**Locating a chosen effective hole mass among crystals of three elements**

The search concerns 12 crystals of three elements, and the goal is an effective hole mass of 0.417 mₑ, within 0.030 mₑ. With WC in PySCF 2.15.1, the candidates are calculated one at a time. Geometries were taken from an earlier relaxation with PBEsol.

The table that follows lists the band gap of each candidate, taken from earlier calculations.

```
candidate	structure	band gap (eV)
AlBN2	P3m1	4.138
InAlSb2	P3m1	0.455
ZrPtGe	half-Heusler	1.340
In2TeS	Pmn2_1	0.484
Cs2PtCl6	Fm-3m	1.977
Al2AsP	R3m	1.261
InBN2	P3m1	0.843
InTl2I3	Cmmm	0.771
Al2SbAs	P-4m2	0.591
LaPtSb	half-Heusler	0.422
Al4As3P	P-43m	1.351
Al4AsP3	P-43m	1.211
```

In the search that follows, one guide is the trend seen earlier for crystals of three elements: where the band gap is larger, the effective hole mass is mostly larger as well.

A first calculation, for LaPtSb, yields an effective hole mass of 0.094 mₑ. With the last value too low, InTl2I3 is taken next, as its band gap (0.771 eV) is larger. The calculation yields 0.300 mₑ. According to a straight line through the two most recent results, the target corresponds to a band gap of about 0.969 eV. Of the crystals not yet calculated, InBN2, with 0.843 eV, lies nearest, and it gives 0.381 mₑ. Since the value falls short of the target, the search moves to Al4AsP3, whose band gap of 1.211 eV is larger. Its result is 0.311 mₑ. The result for Al4AsP3 moved away from the target, against the rule of thumb, so the band gap is evidently not all that counts. The search therefore continues. Being too low, the value points to a larger band gap. Accordingly, ZrPtGe (1.340 eV) is calculated next, giving 0.404 mₑ. Since this falls within the tolerance, the search is complete and this crystal is the answer.